## Screening crystals of space group P3m1 for a given longitudinal speed of sound

Which of 13 crystals of space group P3m1 has a longitudinal speed of sound of 3.025 km/s, within 0.300 km/s? To answer this, I calculated the longitudinal speed of sound of one candidate after another with PET-MAD-S 1.6 in UPET. From earlier calculations, I have the following values of mean nearest-neighbour distance for the candidates.

```
candidate	mean nearest-neighbour distance (Å)
Al3As2P	2.4146
MgSiN2	1.7790
NbSi3C4	1.9182
VWSi2C4	1.9120
ZnHgS2	2.3923
Ga5BAs2N4	1.9430
Al3GaIn2N6	1.9363
Ga2BP3	2.1582
Cd5Hg3SeS7	2.5593
NbVCO	2.1184
HgCdTe2	2.8414
MgZrN2	2.0804
CsRbSnF6	2.2125
```

Among crystals of space group P3m1, a larger mean nearest-neighbour distance has mostly gone with a lower longitudinal speed of sound in earlier results, and I chose candidates accordingly.

For the first candidate, Ga2BP3, the calculation gives 6.982 km/s. Because this is too high, I picked Cd5Hg3SeS7 next, with a larger mean nearest-neighbour distance (2.5593 Å). The calculation yields 3.589 km/s. The value is above the target. Moving to a larger mean nearest-neighbour distance, I calculated HgCdTe2, whose mean nearest-neighbour distance is 2.8414 Å, and found 2.933 km/s. This crystal is therefore the one I was looking for.